### Finding a crystal with a target transverse speed of sound among crystals of space group R3c

To find which of 11 crystals of space group R3c has a transverse speed of sound of 3.4 km/s, within 0.1 km/s, we run SevenNet-0 calculations in SevenNet 0.13.0 on one candidate at a time. We already have the mean atomic mass for all of them, as listed below.

\begin{tabular}{lr}
\hline
candidate & mean atomic mass (u) \\
\hline
CrFeO3 & 31.17 \\
ZrCoO3 & 39.63 \\
HfZnO3 & 58.37 \\
AlInS3 & 47.60 \\
MgTiO3 & 24.03 \\
GaInO3 & 46.51 \\
ScInO3 & 41.55 \\
ZrMnO3 & 38.83 \\
ScFeO3 & 29.76 \\
ScAlO3 & 23.99 \\
YGaO3 & 41.33 \\
\hline
\end{tabular}

For crystals of space group R3c, earlier results suggest that the transverse speed of sound is mostly lower when the mean atomic mass is higher. We let this guide the search.

1. The first candidate is YGaO3, with a transverse speed of sound of 3.2 km/s.
2. The result is below the target, so we move to a lower mean atomic mass. The crystal ZrMnO3, at 38.83 u, gives 3.3 km/s.

That is close enough to the target of 3.4 km/s, so this crystal is the answer.